Using VASP 6.6.1 and HSE06+D3, we sought the biaxial strain in the (0001) plane at which the in-plane stress of Zr3SeS5 (R3) comes to -1.57 GPa, with a tolerance of 0.20 GPa. The possible settings are -1, -0.5, +0.5 and +1 %, and no others.

The run at +0.5 % comes first and gives 0.76 GPa.

So far the result is too high, and more stretching needs more tensile stress. The search therefore moves to -0.5 %, with -0.79 GPa.

From a straight line through the last two runs, the estimate is -1.00 %. The run at -1 %, nearest to it, gives -1.60 GPa.

The result is within tolerance, which ends the search after three runs.